Which biaxial strain in the (001) plane gives K3TaO8 (I-42m) an in-plane stress of −1.20 GPa, within 0.20 GPa? Calculations with PBEsol in the unnamed code will tell us. Our options for the calculation are -1.5, -0.75, +0.75 and +1.5 %. Any answer has to be one of these.

The first run, at +1.5 %, gives 1.34 GPa.

We are too high at this point. The physics helps here: more stretching needs more tensile stress. So we move to −0.75 %, and that gives −0.78 GPa.

If the change were linear, the target would be at about −1.20 %. Nearest to that is −1.5 %, and the run there gives −1.64 GPa.

That leaves us with no match. The neighbours −1.5 % and −0.75 % straddle −1.20 GPa without either meeting the tolerance. Closest is −0.75 %, with −0.78 GPa. If we just draw a straight line between their results, it reaches −1.20 GPa around −1.12 %.